Which of the crystals that contain nickel has the volume per atom we want

Our task is to find, among 10 crystals that contain nickel, a crystal with a volume per atom of 13.3 Å³, within 0.1 Å³. Each candidate gets its own PBEsol calculation in Quantum ESPRESSO. The mean atomic mass is known for each crystal, and we list it below:

```
candidate,structure,mean atomic mass (u)
Co2Ni,CdI2 type,58.85
NiPd,R-3m,82.56
Ni2PBr,P-6m2,57.07
MnFe2Ni6Pt3,Pmm2,92.00
NiIr7,C2/m,175.53
Co4Ni3Cu,P-4m2,59.42
Co3Ni2Pd,P3m1,66.77
Mn2CoNi,P2/m,56.88
Ni3Si,Cu3Au type,51.04
Mn3Co3Ni2N2,P-4m2,48.70
```

We lean on a trend from earlier results. In crystals that contain nickel, the ones with a higher mean atomic mass mostly show a larger volume per atom, and that tells us where to look.

1. Our first calculation, for Mn2CoNi, gives a volume per atom of 10.2 Å³.
2. Too low. We move to a higher mean atomic mass and take MnFe2Ni6Pt3, whose mean atomic mass is 92.00 u. It gives 12.0 Å³.
3. That lands too low. We choose NiIr7, which has a higher mean atomic mass of 175.53 u, and get 13.7 Å³.

The target is 13.3 Å³, and the results plus the guiding rule place the wanted mean atomic mass somewhere between 92.00 u and 175.53 u. When we check the candidates we have not run yet, none of them has a mean atomic mass in that band. The search therefore ends here, with NiIr7 closest at 13.7 Å³.